Search among crystals of space group P-43m for a given transverse speed of sound

Among 13 crystals of space group P-43m, which one reaches a transverse speed of sound of 3.55 km/s within 0.08 km/s? PET-OMat-S calculations in UPET 0.3.1 test one candidate at a time.

The mean atomic mass of each candidate is already known:

| candidate | mean atomic mass (u) |
|---|---|
| Co4Mo4SiGe3 | 72.13 |
| Zr4Co4Bi3Sb | 112.44 |
| GaIn3P4 | 67.26 |
| CdHg3Se4 | 128.76 |
| Na3CaYTe4 | 78.71 |
| Ge7C | 65.05 |
| Zn3BeS4 | 41.67 |
| Mg3Cu3P4 | 38.74 |
| Li4Ga4Si3Ge | 38.63 |
| GaIn3Sb4 | 112.65 |
| Si3Bi4 | 131.45 |
| Li4Zn4AsP3 | 38.09 |
| Ti3SiC4 | 27.47 |

Earlier results for crystals of space group P-43m show that those with a higher mean atomic mass mostly have a lower transverse speed of sound. This guides the choice among the candidates.

The calculation for Zn3BeS4 comes first and yields 3.25 km/s.

To raise the result, a crystal with a lower mean atomic mass is taken: Ti3SiC4 (27.47 u). Its result is 3.57 km/s.

This crystal meets the target of 3.55 km/s within the tolerance and is the one that was looked for.